**Search over pressure for the mean nearest-neighbour distance of AlGaNi6 (P4/mmm)**

Target: mean nearest-neighbour distance of 2.5116 Å for AlGaNi6 (P4/mmm), within 0.0010 Å. Setting to vary: pressure. Calculations with PET-OMat-S in UPET 0.3.1. The available settings are 0, 1.5, 3 and 4.5 GPa. Nothing in between can be run.

At 4.5 GPa the value is 2.4963 Å. Value too low at this point. Pressure usually brings the atoms closer together, so we try 3 GPa next. The run gives 2.5023 Å. By a straight line through the last two points, the target lies at about 0.7 GPa. The run at 0 GPa, the closest setting available, gives 2.5156 Å. A line through the last two points hits the target near 0.9 GPa. Closest option is 1.5 GPa. Got 2.5087 Å. None of the settings gives a result within the tolerance. The target, 2.5116 Å, lies between the results of the neighbours 0 GPa and 1.5 GPa. 1.5 GPa is nearest, with 2.5087 Å. A straight line between them gives about 0.9 GPa at the target.